The aim here is to find the share of As replaced by P at which the lattice parameter c of GaInSbAs (P3m1) reaches 7.0909 Å, within 0.0070 Å. This is done with calculations using PET-OMat-S+D3(BJ) in UPET 0.3.1. Calculations can only be carried out at the following settings: 0, 25, 50, 75 and 100 %.

At 0 %, the first calculation gives 7.1057 Å. Since the first result was too high and it came from the setting at the very end of the range, the search had to move in the only direction left. This led to 25 %, which gave 7.0692 Å. In the end, no setting meets the tolerance. The target of 7.0909 Å is bracketed by the neighbouring settings 0 % and 25 %, of which 0 % is closer, giving 7.1057 Å. If the result changes linearly between them, the target would be reached at about 10 %.